**Finding the biaxial strain in the (001) plane at which Cu2ZnSnSe4 (I-42m) reaches a given density**

In this example, the biaxial strain in the (001) plane is sought at which the density of Cu2ZnSnSe4 (I-42m) reaches 5.670 g/cm³, within 0.008 g/cm³. The question is answered by calculations with PET-MAD-S 1.6 in UPET. The choice of settings is limited, since a run can be set up only at -1.6, -0.8, 0, +0.8 and +1.6 %.

A value of 5.548 g/cm³ is found in the first run, which is made at +1.6 %. So far the result is too low. It is known that stretching a crystal usually lowers its density. Accordingly, 0 % is tried next, and 5.614 g/cm³ is obtained. A straight line through the last two runs reaches the target at about −1.36 %. The nearest setting available is −1.6 %, where 5.688 g/cm³ is obtained. The results at −1.6 % and 0 % lie on either side of the target. The next run is therefore made at −0.8 %, which lies between them, and 5.650 g/cm³ is obtained. Settings −1.6 % and −0.8 % are neighbours, and their results enclose the target, 5.670 g/cm³. Neither of them is close enough, so the search ends without a match. The best result, 5.688 g/cm³, is given by −1.6 %. By linear interpolation, the target would be reached at about −1.22 %.

In the following table, the runs are shown in the sequence in which they were made.

```
strain (%)  density (g/cm³)
1.6                   5.548
0                     5.614
−1.6                  5.688
−0.8                  5.650
```